### The maximum gap near the Fermi level of point defects in crystals that contain chlorine and the search for a wanted value

This section searches 11 point defects in crystals that contain chlorine for one with a maximum gap near the Fermi level of 0.620 eV, to within 0.100 eV. Candidates are calculated one at a time with PBE+D3(BJ) in the unnamed code. Earlier calculations provide the change in volume per atom of each candidate, and the table below summarises them.

| candidate | crystal structure | defect | change in volume (%) |
|---|---|---|---|
| MgZnCl4 | C2/m | Bi-doped, +1.6% biaxial strain in the (100) plane, cell of 36 atoms | 1.310 |
| Al2PBrCl2 | P2/m | Ti-doped, cell of 24 atoms | 0.327 |
| CdCl2 | P-4m2 | In-doped, cell of 24 atoms | 1.184 |
| VBrCl | Cm | Se-doped, cell of 36 atoms | -0.618 |
| HfNCl | R-3m | O-doped, +1.6% biaxial strain in the (0001) plane, cell of 24 atoms | -0.214 |
| CuHClF | R3m | Co-doped, −1% biaxial strain in the (0001) plane, cell of 32 atoms | -1.516 |
| ScCl3 | R-3 | Te-doped, +1.5% biaxial strain in the (0001) plane, cell of 32 atoms | 1.402 |
| Zr2TiSnN4Cl4 | Fmm2 | Sb-doped, cell of 36 atoms | 0.626 |
| ZrPCl | P3m1 | S-doped, +2.4% biaxial strain in the (0001) plane, cell of 27 atoms | -1.449 |
| CaMgCl4 | C2/m | Se-doped, cell of 36 atoms | 0.592 |
| SbI3Cl8 | P-1 | O-doped, cell of 36 atoms | -1.469 |

For point defects in crystals that contain chlorine, it is known from earlier results that the change in volume per atom and the maximum gap near the Fermi level mostly rise together: those with a larger change in volume per atom tend to have a larger maximum gap near the Fermi level. This served as a guide in choosing. The search begins with In-doped CdCl2, for which the calculation gives 2.135 eV. Since the result lies above the target, the next candidate should have a smaller change in volume per atom. This is Se-doped VBrCl, with -0.618 %, and its calculation gives 1.029 eV. The last two results define a straight line that reaches the target at a change in volume per atom of about -1.284 %. Of the candidates not yet calculated, S-doped ZrPCl (-1.449 %) is closest, and its result is 1.469 eV. With S-doped ZrPCl, the result moved in the direction opposite to the one suggested by the change in volume per atom. The rule of thumb is thus only approximate, and the search proceeds. With the result too high, Co-doped CuHClF is chosen next for its smaller change in volume per atom of -1.516 %. It gives 0.688 eV. With this result the search is complete: this crystal is the one that was looked for, and it took four runs to find it.